Calculations with the unnamed code, using PBEsol, are performed candidate by candidate in order to find which of 11 crystals that contain lithium has a minimum direct gap of 3.703 eV, within 0.200 eV.

Earlier calculations give the mean nearest-neighbour distance of each candidate, as listed in the table below.

| candidate | mean nearest-neighbour distance (Å) |
|---|---|
| Li2SiF6 (P321) | 1.760 |
| LiIO3 (P6_3) | 1.880 |
| Li2ZrF6 (P-31m) | 2.019 |
| LiLuRhSb (F-43m) | 2.807 |
| LiYRhSb (F-43m) | 2.841 |
| LiTaO3 (R3c) | 1.940 |
| LiNbS3 (R3c) | 2.360 |
| LiTaO3 (cubic perovskite) | 2.127 |
| Li2PbF6 (P321) | 2.010 |
| Li2O (antifluorite) | 1.983 |
| Li2GeF6 (P321) | 1.849 |

Which candidate to try is decided with reference to crystals that contain lithium, for which earlier work shows that a larger mean nearest-neighbour distance is mostly accompanied by a smaller minimum direct gap.

We begin with LiNbS3, which gives 0.666 eV.

This is too low, so a crystal with a smaller mean nearest-neighbour distance is taken next: LiTaO3 (R3c), whose mean nearest-neighbour distance is 1.940 Å. It gives 3.818 eV.

This is the crystal that was looked for, and no further candidates need be examined.